Among 11 films that contain zirconium, a crystal with an ionisation energy of 7.7 eV is sought, within a tolerance of 0.1 eV. Each candidate is calculated in turn, with LDA in CP2K. Prior to these calculations, all structures had been relaxed using PBEsol. The candidates and their band gap, as obtained in earlier calculations, are as follows.

| candidate | crystal structure | film | band gap (eV) |
|---|---|---|---|
| CaZrS3(010) | Pnma | 3.7 Å | 2.035 |
| ZrSiC2(11-20) | R3m | 8.2 Å | 0.716 |
| ZrGeTe4(110) | Cmc2_1 | 3.8 Å | 1.028 |
| ZrO2(100) | Pca2_1 | 10.5 Å | 3.413 |
| ZrSO(001) | P2_13 | 11.4 Å | 1.821 |
| ZrInAgTe3(010) | P2_1/m | 8.2 Å | 0.691 |
| ZrTiO4(010) | Pc | 5.0 Å | 3.179 |
| ZrTiPb2O6(010) | Amm2 | 16.0 Å | 2.280 |
| ZrGe2O6(10-11) | – | 12 Å, O at the surface | 2.974 |
| ZrSe2(100) | P2_1/c | 12.8 Å | 0.291 |
| Zr2Ge4SeO11(10-11) | – | 12 Å, Se at the surface | 2.115 |

Previous results for films that contain zirconium point to a common tendency, namely that a larger band gap mostly accompanies a higher ionisation energy. This informs the choice. For Zr2Ge4SeO11(10-11), the first candidate, the calculation gave 6.1 eV. As the value is too low, the search moved to a larger band gap, choosing ZrO2(100) (3.413 eV). The calculation gave 7.7 eV. The target is reached with ZrO2(100), at 7.7 eV, after two runs.